# Searching crystals of space group Cm for a wanted volume per atom

The target was a volume per atom of 16.00 Å³, within 0.90 Å³. The candidates were 15 crystals of space group Cm. I calculated one at a time, with SevenNet-0 in SevenNet.

Here are the candidates with their known mean atomic masses:

```
candidate   mean atomic mass (u)
In6Sb2AsP3                 91.69
Si5Ge3Sn2                  59.57
Si3GeC                     33.78
Si9C                       26.48
HfTa4NbN6                  89.94
Ga2InSb3                  103.26
MgZnCd4O6                  52.94
Hf4Se3S5                   92.60
Cd5Te3Se2                 110.28
ScB2N3                     18.10
MgZrO3                     32.71
AlIn2Sb2P                  88.52
NbAsP                      66.27
In2SiSnO7                  44.40
Cd2PbTe2Se                127.70
```

Earlier results for crystals of space group Cm show that those with a higher mean atomic mass mostly have a larger volume per atom. I used that to pick the next candidate.

I started with Cd5Te3Se2, which gave 33.73 Å³. The result was above the target. So I went to a lower mean atomic mass and chose MgZnCd4O6 (52.94 u). That gave 15.29 Å³. This one fits, so I stopped here.